The task is to find the strain along [11-20] under uniaxial stress at which W4Se7S (P3m1) has a minimum direct gap of 1.35 eV, give or take 0.01 eV. We use LDA in SIESTA and try one setting after another. The structures used here were not relaxed with the same method but had been relaxed beforehand with PBE+D3(BJ). Only -3, -2, -1 and 0 % are available as settings for the runs, and any answer must be chosen from among them.

The first run is made at 0 % and gives a value of 1.18 eV. Since the first run sat at the edge of the available settings and its value was too low, all remaining candidates lie on one side. Of these, -2 % comes next, and it gives 1.29 eV. The last two runs define a straight line that crosses the target at around -3.1 %. At -3 %, the closest setting to that, the result is 1.35 eV. That result is close enough to the target, 1.35 eV, and the search ends after three runs.

For reference, here are all of these runs again, in the order they were made.

| strain (%) | minimum direct gap (eV) |
|---|---|
| 0 | 1.18 |
| -2 | 1.29 |
| -3 | 1.35 |